**Finding the pressure that gives Ga2InAs3 (Imm2) a wanted density**

The aim is to find the pressure at which Ga2InAs3 (Imm2) has a density of 5.60 g/cm³, to within 0.01 g/cm³. Runs are made with GFN1-xTB in tblite. Only the following settings can be run: 0, 0.5, 1, 1.5 and 2 GPa.

The first run, at 0 GPa, gives 5.43 g/cm³.

Current value: too low. Because pressure raises the density, the search moves toward 0.5 GPa. Result: 5.48 g/cm³.

The linear estimate from the last two runs is about 1.70 GPa. The nearest setting that can be used is 1.5 GPa. It gives 5.56 g/cm³.

A straight line through the last two runs reaches the target at about 2.00 GPa. The nearest available setting is 2 GPa, which gives 5.60 g/cm³.

Since this lies within the tolerance, the setting is accepted and the search ends.